The target is a volume per atom of 14.61 Å³ for VAl3 (I4/mmm), with a tolerance of 0.04 Å³. We vary the biaxial strain in the (001) plane and compute each setting with LDA in GPAW 26.7.0. The setup permits runs at 0, +1.2, +2.4 and +3.6 %. No intermediate or further settings enter the calculation.

At 0 %, the first calculation yields 14.06 Å³.
The current value is too low. Since stretching a crystal usually gives it more volume, the search moves to +2.4 %, which gives 14.62 Å³.
The result meets the target of 14.61 Å³ within the tolerance, so the search stops here.
Interpolating between the runs, we place exactly 14.61 Å³ at about +2.36 %.